Calculations with PBE, performed with SIESTA 5.4.2, are used to establish at which biaxial strain in the (001) plane the strain normal to the plane of Zr2HfN3 (P2/m) comes to 0.614 % within 0.100 %. The settings open to calculation are restricted to -1.5, -0.75, +0.75 and +1.5 %.

A first calculation is made at +0.75 %, giving -0.618 %.

Because the current result is too low and a crystal that is stretched in a plane usually gets thinner across it, the search proceeds to -0.75 %. The value found there is 0.635 %. The deviation from the target of 0.614 % is within the tolerance, so the search stops here, after two runs in all.